Calculations with PBE in the unnamed code, done one candidate at a time, are used to find which of 11 carbon interstitials has a defect formation energy of -1.50 eV within 0.10 eV. Below, the maximum shift of a host atom of each candidate is given as found in earlier calculations.

\begin{tabular}{lrrr}
\hline
candidate & crystal structure & defect & max. shift of a host atom (Å) \\
\hline
FeNiPt & Cm & C interstitial, cell of 37 atoms & 0.15 \\
Ti3WCN & Imm2 & C interstitial, cell of 31 atoms & 0.09 \\
TiSi & Pnma & C interstitial, cell of 33 atoms & 0.17 \\
Zr3Mo3Bi2 & R32 & C interstitial, cell of 33 atoms & 0.27 \\
Al6CoNi3Ru2 & Cmmm & C interstitial, cell of 37 atoms & 0.34 \\
Ge & R-3 & C interstitial, cell of 33 atoms & 0.86 \\
ZrSi & Pnma & C interstitial, cell of 33 atoms & 0.20 \\
Nb5C2N3 & Cm & C interstitial, cell of 31 atoms & 0.15 \\
Mn3Fe3Ge2 & Amm2 & C interstitial, cell of 33 atoms & 0.14 \\
Zr2Al & I4/mcm & C interstitial, cell of 25 atoms & 0.26 \\
TaMoN2 & P-3m1 & C interstitial, cell of 33 atoms & 0.61 \\
\hline
\end{tabular}

Within carbon interstitials, earlier results link a larger maximum shift of a host atom to a higher defect formation energy in most cases, which guides the choice of candidates.

1. A first calculation, for the C interstitial in Zr3Mo3Bi2, yields 0.56 eV.
2. Since the result exceeds the target, the C interstitial in Mn3Fe3Ge2 follows, its maximum shift of a host atom being smaller at 0.14 Å. The result is 0.06 eV.
3. Too high a value calls for a smaller maximum shift of a host atom. The candidate the C interstitial in Ti3WCN, with 0.09 Å, is calculated next and gives -1.50 eV.

The search ends here, since this crystal meets the target of -1.50 eV.